I tried to determine the number of layers at which MoSe2 (R3m) reaches a band gap of 0.90 eV, allowing a deviation of 0.04 eV. All runs were done with TPSS in VASP. For the geometry of each crystal I used structures relaxed earlier with PBE+D3(BJ). My calculations are limited to the settings 1, 2, 3 and 4 layers.

At 2 layers, where I began, the value came out as 1.09 eV. The first result was too high. To see which direction would bring it down, I also calculated at 4 layers and got 0.80 eV. Between 2 layers and 4 layers the result passes the target, so I ran 3 layers next. This gave 0.90 eV. The result is within the tolerance, which ended the search after three runs.